The task is to find, among 14 crystals of four elements, one whose formation energy is −2.77 eV/atom to within 0.10 eV/atom. Each candidate is calculated separately with r2SCAN in VASP 6.6.1. For each candidate the mean nearest-neighbour distance is already known from earlier calculations:

| candidate | mean nearest-neighbour distance (Å) |
|---|---|
| CaHgC2O6 (R-3) | 1.507 |
| HfWCN (P3m1) | 2.213 |
| Ga2In2Sb3P (Amm2) | 2.592 |
| TaFePb2O6 (C2/m) | 2.119 |
| InCuAu2Sb (P3m1) | 2.713 |
| CsHgIBr2 (P4/mmm) | 3.097 |
| ZrHf3Nb2N6 (P-3m1) | 2.228 |
| ScNbSi2O8 (I-4m2) | 1.698 |
| Zr2Nb3C2N3 (R3m) | 2.235 |
| Y3Sc2GaN6 (P3m1) | 2.313 |
| Pd3Pt2Ge2Sn3 (P3m1) | 2.608 |
| Ba2NbBiO6 (Amm2) | 2.145 |
| Rb2Cu2TeSe (P4mm) | 2.912 |
| Zr5HfC2N4 (Pm) | 2.292 |

Among crystals of four elements, a larger mean nearest-neighbour distance mostly goes with a higher formation energy, according to earlier results. We use this to choose the next candidate. The first candidate is Zr5HfC2N4, with a formation energy of −1.74 eV/atom. Too high. A smaller mean nearest-neighbour distance should help, so the next candidate is ScNbSi2O8, with a mean nearest-neighbour distance of 1.698 Å. It gives −3.19 eV/atom. The value falls short of the target, which points to a crystal with a larger mean nearest-neighbour distance. TaFePb2O6 has 2.119 Å, and its calculation gives −2.04 eV/atom. To summarize the outcome: the wanted crystal should have a mean nearest-neighbour distance between 1.698 Å and 2.119 Å, judging by the results and by the rule used throughout. None of the untried candidates lies there, so the search stops without a match. For reference, the closest value is −3.19 eV/atom, found for ScNbSi2O8.